It is asked which of 10 crystals of three elements has a density of states near the Fermi level of 0.52 states/eV per atom, within 0.01 states/eV per atom. The density of states near the Fermi level is calculated with WC in SIESTA 5.4.2 for one candidate at a time. Prior to these calculations, the structures had been relaxed with PBE+D3(BJ). The following table gives the mean atomic mass of the candidates, which is available before any calculation is made.

| candidate | mean atomic mass (u) |
|---|---|
| PtSnSe4 (P-3m1) | 104.9 |
| InB3N4 (Pmm2) | 25.4 |
| VMoS4 (P-6m2) | 45.9 |
| HfVS4 (P-6m2) | 59.6 |
| NbSnS4 (P3m1) | 56.6 |
| PtSnTe4 (P-3m1) | 137.4 |
| VPtSe4 (P2/m) | 93.7 |
| VPtTe4 (P2/m) | 126.1 |
| VPtS4 (P2/m) | 62.4 |
| CoNiO4 (R-3m) | 30.3 |

In earlier results for crystals of three elements, the density of states near the Fermi level mostly rises with the mean atomic mass, a higher mean atomic mass going with a higher density of states near the Fermi level. This trend guides the selection.

For the first candidate, VMoS4, the calculation gives 0.39 states/eV per atom. Since the value falls short of the target, a candidate with a higher mean atomic mass is chosen, namely VPtSe4 (93.7 u). The calculation yields 0.53 states/eV per atom. This crystal is therefore the one that was sought, and the search ends.